This search aims to find the strain along [0001] under uniaxial stress at which GdGa3O6 (R3) attains a uniaxial stress of −2.3 GPa, to within 0.5 GPa, using PBEsol calculations in VASP. Runs were possible at -2.4, -1.2, +1.2 and +2.4 % and at no other settings, which limits the question to these points.

The search opens with a run at +2.4 %, which gives 4.5 GPa. The value so far was too high. Because more stretching needs more tensile stress, the next run used −1.2 %, which gave −2.4 GPa.

The result falls within the tolerance, which ends the search after two runs. Interpolated between the calculated settings, the point giving exactly −2.3 GPa lies at about −1.15 %.